The question for CaLu2ZrCu4 (R-3m) is which strain along [0001] under uniaxial stress gives a uniaxial stress of -0.5 GPa within 0.1 GPa. Runs with MACE-MPA-0 in MACE 0.3.16 settle it. Runs are possible only at -1.5, -0.75, +0.75 and +1.5 %, so the answer is limited to these settings.

The search begins at +0.75 %, which gives 0.5 GPa.

The value so far is too high. Since more stretching needs more tensile stress, the next run moves to -1.5 %. It gives -1.1 GPa.

From the last two runs, a linear estimate gives -0.66 %. At -0.75 %, the closest available setting, the result is -0.5 GPa.

The result is close enough to -0.5 GPa, and no further runs are needed.